In this protocol the electron affinity of 11 films with (11-20) faces is calculated one crystal after the other with PBE in GPAW until one of them reaches 1.83 eV within 0.08 eV. The structures used here were not relaxed in the present calculations but had previously been relaxed with LDA.

Earlier calculations provide the band gap for every candidate, and these values are collected in the table below.

```
candidate             crystal structure                    film  band gap (eV)
InCuO2(11-20)                  P6_3/mmc                   4.9 Å           0.27
GaSb(11-20)                    wurtzite                  12.8 Å           0.73
Al2Ga2In2As5N(11-20)                  –   8 Å, N at the surface           1.02
Ga4BiSbP2(11-20)                      –  8 Å, Bi at the surface           0.83
CdHgSeS(11-20)                      R3m                   8.4 Å           1.13
Ga2SbP(11-20)                         –  8 Å, Sb at the surface           0.88
Ga3AsP2(11-20)                     P3m1                   3.9 Å           1.75
GaInTe2(11-20)                     R-3m                   4.2 Å           0.43
Na2BrCl(11-20)                     R-3m                  15.9 Å           4.13
BN(11-20)                      wurtzite                   5.1 Å           3.94
Ga2SbAs(11-20)                        –  8 Å, As at the surface           1.23
```

Since earlier results for films with (11-20) faces show a smaller electron affinity mostly accompanying a larger band gap, this relation serves as a guide in the search. As the first candidate we take CdHgSeS(11-20). Its electron affinity comes out at 4.42 eV. Because the last result is too high, we move to BN(11-20), whose band gap of 3.94 eV is larger. The calculation yields 2.45 eV. The result is above the target, so we continue with Na2BrCl(11-20), a candidate with a larger band gap (4.13 eV), and obtain 1.88 eV. This lies within the tolerance around the target of 1.83 eV, so this crystal is the one sought, found after three runs.